Search over strain along [001] under uniaxial stress for a prescribed band gap of PbTiO3 (I4/m)

To identify the strain along [001] under uniaxial stress giving a band gap of 2.32 eV (tolerance 0.01 eV) for PbTiO3 (I4/m), we performed PBE calculations in the unnamed code at several settings. Runs are available at -2, -1, 0, +1 and +2 % and at no other settings.

At −2 %, the calculated value is 2.55 eV. Since the first run was made at an extreme setting and the value obtained was too high, the remaining settings all lie on one side. Of these, −1 % is the next, and it gives 2.48 eV.

The last two values, joined by a straight line, point to about +1.3 %. Since +1 % is the closest available setting, it was used next and gives 2.37 eV. A linear estimate based on the last two points places the target near +1.9 %. We therefore ran at +2 %, the closest setting available, and obtained 2.32 eV. As this falls within the tolerance, the search stops, having taken four runs in total.